At which pressure does the volume per atom of CdPbS2 (P4/mmm) come to 22.694 Å³, within 0.100 Å³? This is answered with calculations using PBE in VASP 6.6.1. The choice is limited to 0, 2, 4 and 6 GPa, because runs were possible only at these settings.

The search begins at 0 GPa, and the result there is 24.058 Å³. Up to this point the value was too high. It is known that pressure lowers the volume per atom, so the search moved to 2 GPa and obtained 23.293 Å³. A straight line through the last two runs reaches the target at about 3.6 GPa. The nearest available setting is 4 GPa, which gives 22.642 Å³. The difference from the target is within the tolerance, and the search was complete after three runs.

For reference, the runs above are listed in the table below in the order they were performed.

\begin{tabular}{lr}
\hline
pressure (GPa) & volume per atom (Å³) \\
\hline
0 & 24.058 \\
2 & 23.293 \\
4 & 22.642 \\
\hline
\end{tabular}